Selection from crystals of space group Fm-3m that contain chlorine on the basis of minimum direct gap

Which of 8 crystals of space group Fm-3m that contain chlorine has a minimum direct gap of 3.4 eV, within 0.1 eV, was determined by calculating the minimum direct gap of the candidates one by one with LDA in CP2K 2026.2. Values of the volume per atom are available from earlier calculations for all candidates and are collected in the following table.

| candidate | volume per atom (Å³) |
|---|---|
| Cs2LaAgCl6 | 30.358 |
| Cs2YAgCl6 | 28.048 |
| Cs2SnCl6 | 27.980 |
| Rb2LaAgCl6 | 29.993 |
| Rb2SnCl6 | 26.026 |
| K2SnCl6 | 25.027 |
| Cs2AlInCl6 | 28.139 |
| K2LaAgCl6 | 29.821 |

For crystals of space group Fm-3m that contain chlorine, earlier results indicate that the minimum direct gap is mostly larger when the volume per atom is larger. This relation was applied in selecting the candidates. Initially, Rb2LaAgCl6 was calculated, and its minimum direct gap was found to be 3.6 eV. The result lay above the target. Accordingly, a candidate with a smaller volume per atom was selected, namely K2LaAgCl6 (29.821 Å³), which gave 3.4 eV. With this value, the crystal sought was found, and no further candidates were examined.